Calculations with PBE0@PBE in GPAW are used to find the strain along [100] under uniaxial stress that gives Si2GeSnO8 (Immm) a minimum direct gap of 5.25 eV, with a tolerance of 0.02 eV. The crystal structures had been relaxed with r2SCAN before these calculations. Runs are available at -2, -1, 0, +1 and +2 % and at no intermediate or further settings.

The run at +2 % is the first and gives 5.10 eV.

The first run used a setting at one end of the available range, and the result was too low. Only settings on one side are therefore left, and 0 % was run next. It gave 5.26 eV.

This is within the tolerance, so the search ends after two runs.